Which of the crystals of space group Imm2 has the band gap we are after

Which of the 10 crystals of space group Imm2 has a band gap of 1.6 eV, give or take 0.1 eV? I checked one candidate at a time with PBEsol calculations in SIESTA. From calculations done before, the mean nearest-neighbour distance of each candidate is as follows:

| candidate | mean nearest-neighbour distance (Å) |
|---|---|
| CoPtRuSi6 | 2.3303 |
| VWN2 | 2.1142 |
| AlGa2N3 | 1.9145 |
| HfVP2 | 2.4512 |
| ReSnTe2S2 | 2.5362 |
| AlGaCu2O4 | 1.8787 |
| Zn2Hg2PbS5 | 2.4423 |
| MgZn2O3 | 1.9740 |
| Ta2W2CN3 | 2.1880 |
| YAl2InO6 | 1.9475 |

For crystals of space group Imm2, previous results suggest that the mean nearest-neighbour distance and the band gap mostly move in opposite directions. Candidates with a larger mean nearest-neighbour distance should therefore have a smaller band gap, and I chose on that basis.

Starting with YAl2InO6, I got a band gap of 2.2 eV. Since the result was too high, I moved to a crystal with a larger mean nearest-neighbour distance, VWN2 (2.1142 Å), and got 0.0 eV. Going by a straight line through the last two results, a mean nearest-neighbour distance of about 1.9930 Å should hit the target. That made MgZn2O3, with 1.9740 Å, the next choice, and it gave 1.5 eV. This one fits, and the search ended after three runs.